**Density across crystals of space group Immm: search for a target value**

Sought here is a crystal among 12 crystals of space group Immm with a density of 3.56 g/cm³, within 0.40 g/cm³. Values come from PBE in VASP 6.6.1, one candidate at a time.

The table below lists the mean atomic mass of each candidate, which is already known.

| candidate | mean atomic mass (u) |
|---|---|
| ZrNb4N5 | 53.29 |
| Zr2TiC3 | 44.39 |
| Ta2GeC | 111.64 |
| Li2PdSe2 | 55.65 |
| YSbSe3 | 89.52 |
| GaIn2S3 | 65.92 |
| K4AgCl5 | 44.15 |
| LuAl6Cu6 | 55.24 |
| Li2PdS2 | 36.88 |
| Co2Ir | 103.36 |
| GaSbSe3 | 85.68 |
| Fe2Ni3 | 57.55 |

Among crystals of space group Immm, earlier results show that a higher mean atomic mass mostly goes with a higher density, and the choice follows this.

The first candidate is Zr2TiC3, and its density comes out as 6.06 g/cm³.

With the value too high, Li2PdS2 is tried next for its lower mean atomic mass of 36.88 u. Result: 3.31 g/cm³.

This is the crystal that was looked for. It meets 3.56 g/cm³, and the search needed two runs.